Finding the biaxial strain in the (0001) plane that gives VBiC2 (P6_3mc) a target density

Calculations with LDA in CP2K are used to find out at which biaxial strain in the (0001) plane the density of VBiC2 (P6_3mc) equals 7.228 g/cm³, to within 0.020 g/cm³. Runs are available only at the following settings: -2.4, -1.2, 0, +1.2 and +2.4 %.

At +2.4 %, the first calculation gives 6.910 g/cm³. Because stretching a crystal usually lowers its density, and the value so far is too low, the workflow moves to 0 %. This run gives 7.098 g/cm³. The last two results define a straight line that reaches the target at about -1.7 %. Since the closest setting available is -1.2 %, the next run uses it and gives 7.219 g/cm³. This value matches 7.228 g/cm³ within the tolerance, which ends the search.